Calculations with PBE+D3(BJ) in VASP are carried out at several values of the strain along [1-100] under uniaxial stress until the mean nearest-neighbour distance of Bi2SbTe3 (P3m1) lies within 0.0006 Å of 3.0668 Å. Calculations are available at the following settings only: -1.2, 0, +1.2 and +2.4 %.

The search begins at 0 %, which gives 3.0752 Å.

The search has so far produced a value that is too high. Because stretching a crystal usually moves its atoms apart, it proceeds to -1.2 %, where the result is 3.0666 Å.

This falls within the tolerance of the target, so the search ends.

An interpolation between the runs places the exact value of 3.0668 Å at about -1.17 %.